This section searches 15 crystals of space group P-6m2 for one whose formation energy equals -0.57 eV/atom, allowing a deviation of 0.10 eV/atom. Each candidate is calculated separately in VASP 6.6.1 with PBE.

Earlier calculations provide the mean nearest-neighbour distance for every candidate. These values are collected below.

| candidate | mean nearest-neighbour distance (Å) |
|---|---|
| MnIn2FeO6 | 2.02 |
| Sc2Zr2GaIn | 2.91 |
| Mg2ZnCdAgAu | 2.77 |
| HfGeO4 | 1.81 |
| CoCu | 2.47 |
| Co6AgIr | 2.51 |
| TiSiO4 | 1.67 |
| MnCo3 | 2.46 |
| InNi2Sb | 2.56 |
| ZrHfTiN3 | 2.22 |
| Mg2In3Ag3 | 3.00 |
| HfTaC2 | 2.18 |
| Al4PS3N | 2.33 |
| VWN2 | 2.13 |
| Rb4CuBiBr3 | 3.34 |

Among crystals of space group P-6m2, a larger mean nearest-neighbour distance has generally been found to accompany a higher formation energy in earlier results. The selection of candidates is guided accordingly.

For VWN2, the first crystal considered, the formation energy comes out as -0.71 eV/atom. This value is too low, so a crystal with a larger mean nearest-neighbour distance is considered next: HfTaC2, whose mean nearest-neighbour distance is 2.18 Å. It gives -0.62 eV/atom. This crystal is therefore the one that was sought, and the search ends after two runs.